The task is to find, among 13 single layers, one whose maximum atomic spin moment is 2.47 μB to within 0.09 μB. Each candidate is calculated separately with LDA in VASP. From earlier calculations we know the mean nearest-neighbour distance of each candidate. These values are collected below.

```
candidate	mean nearest-neighbour distance (Å)
ZrVP2Cl2	2.4014
TiBr3	2.5272
MnSnP2Se6	2.3264
MnS2	2.2657
CrWMo2As4I4	2.5711
VPtSn2S8	2.3708
CoCl2	2.3518
TiCrCl6	2.3255
Ce2TeI2	3.0945
NiC2S2N2	1.3996
NbVSe4	2.4843
CrCoS2Br2	2.2994
NiCl2	2.3243
```

Earlier results for single layers show that those with a larger mean nearest-neighbour distance mostly have a smaller maximum atomic spin moment. This guides the choice.

We begin with TiCrCl6. Its maximum atomic spin moment comes out as 2.91 μB.

Since the value is too high, we choose NbVSe4, whose mean nearest-neighbour distance is larger, at 2.4843 Å. Its result is 0.00 μB.

A linear estimate based on the last two results points to a mean nearest-neighbour distance of about 2.3495 Å. We take CoCl2, whose mean nearest-neighbour distance of 2.3518 Å is closest among those left, and get 2.41 μB.

This is the crystal we were looking for, so the search ends here.